Finding the strain along [0001] under uniaxial stress that gives LaYO3 (P3m1) a target mean nearest-neighbour distance

We determine, through calculations with PBEsol in GPAW, the strain along [0001] under uniaxial stress at which the mean nearest-neighbour distance of LaYO3 (P3m1) equals 2.3108 Å within 0.0004 Å. Runs were possible at -0.75, 0, +0.75 and +1.5 % and at no other settings, which limits the question to these points.

A first calculation at 0 % gives 2.3049 Å. The value so far was too low. Because stretching a crystal usually moves its atoms apart, the next run used +1.5 %, which gave 2.3110 Å. That is close enough to the target of 2.3108 Å, and the search is complete after two runs. By interpolation between the runs, the setting for exactly 2.3108 Å is about +1.451 %.